Calculations with MACE-MPA-0 in MACE 0.3.16 are used to find the biaxial strain in the (10-10) plane that brings the density of PdSb (NiAs type) to 8.76 g/cm³, within 0.01 g/cm³. Calculations are available only at the following settings: 0, +1.5, +3 and +4.5 %.

The run at 0 % comes first and gives 8.96 g/cm³.

It is known that stretching a crystal usually lowers its density. As the value is too high, the search moves to +3 % and obtains 8.77 g/cm³.

With this value inside the tolerance, the search is complete after two runs.